Adjustment of biaxial strain in the (001) plane to obtain a prescribed density for Cs2NaYBr6 (Fm-3m)

The target is a density of 3.976 g/cm³ for Cs2NaYBr6 (Fm-3m), with an accepted deviation of 0.007 g/cm³. The required biaxial strain in the (001) plane is found from a series of PBEsol calculations in VASP. Calculations can be performed only at -0.8, 0, +0.8 and +1.6 %.

Starting at +1.6 %, the first result is 3.930 g/cm³. So far the result is too low. It is known that stretching a crystal usually lowers its density. The search is therefore moved to +0.8 %, and 3.979 g/cm³ is obtained. The search therefore ends, the target of 3.976 g/cm³ having been reached within the tolerance after two runs. Interpolating between the calculated points, the setting for exactly 3.976 g/cm³ is estimated to be about +0.849 %.